# Target band gap among crystals that contain gallium

Here I try to find, out of 10 crystals that contain gallium, one whose band gap is 1.54 eV within 0.07 eV. Each candidate is calculated separately with PW91 in FLEUR MaX-R8.1. I used structures that had been relaxed beforehand with PBE.

For all candidates, the mean atomic mass is known in advance:

| candidate | structure | mean atomic mass (u) |
|---|---|---|
| GaIn3N4 | P-43m | 58.78 |
| YScGaInN4 | Pmm2 | 46.80 |
| GaAlP2 | P-4m2 | 39.66 |
| GaSnPbH | P3m1 | 99.16 |
| Ga2MoO6 | P4_2/mnm | 36.82 |
| Ga2SbP | R3m | 73.05 |
| BaLaGaO4 | I4mm | 58.57 |
| Ga2CdO4 | spinel | 45.12 |
| GaInSb2 | P3m1 | 107.02 |
| GaNi | CsCl type | 64.21 |

Earlier results for crystals that contain gallium show that those with a higher mean atomic mass mostly have a smaller band gap. I used this to choose among the candidates. Ga2SbP comes first, and its band gap is 0.00 eV. Since the value is below the target, I choose GaAlP2, whose mean atomic mass is lower at 39.66 u. Its result is 1.63 eV. A linear estimate from the last two results points to a mean atomic mass near 41.50 u. The closest remaining candidate is Ga2CdO4, at 45.12 u, which gives 1.58 eV. It matches the target of 1.54 eV, so the search ends with this crystal.